Task: find the biaxial strain in the (001) plane at which Zr2Ti3N5 (C2/m) has a volume per atom of 10.54 Å³, within 0.02 Å³. The runs use PET-OMAD-S in UPET. We can run the calculation at -1.5, -0.75, 0, +0.75 and +1.5 % only.

At 0 %, the first run gives 10.32 Å³.

The current value is too low. Physics tells us that stretching a crystal usually gives it more volume. This points to +1.5 %, which gives 10.53 Å³.

The result is close enough to 10.54 Å³. The search ends after two runs.